A minimum direct gap of 0.60 eV, within 0.01 eV, is targeted for CsAuBr3 (I4/mmm) by varying the biaxial strain in the (001) plane. All runs were made in GPAW with r2SCAN. Apart from -2.4, -1.6, -0.8 and 0 %, no settings are accessible to the runs.

The first run, at 0 %, gives 0.67 eV. The first run was made at an extreme of the available settings, and its result was too high. Only settings on one side therefore remain, so -0.8 % was tried next. This gave 0.60 eV. That lies within the tolerance, and no further runs were needed.